We want the strain along [001] under uniaxial stress at which VSnSe4 (P2/m) has a maximum atomic spin moment of 0.636 μB, with a tolerance of 0.030 μB. Each run is an LDA calculation in SIESTA. Before these calculations, the structures had been relaxed with PBE+D3(BJ), which is a different method. The available settings are 0, +1.2, +2.4 and +3.6 %. Values between them cannot be run.

Starting at 0 %, the calculation gives 0.742 μB. The result of the first run, made at the edge of the range of settings, was above the target. This leaves settings on one side only. Of these, +2.4 % is run next, with the result 0.508 μB. A straight line through the last two runs reaches the target at about +1.1 %. The nearest available setting is +1.2 %, and it gives 0.653 μB. The result meets the target of 0.636 μB within the tolerance. The search stops here.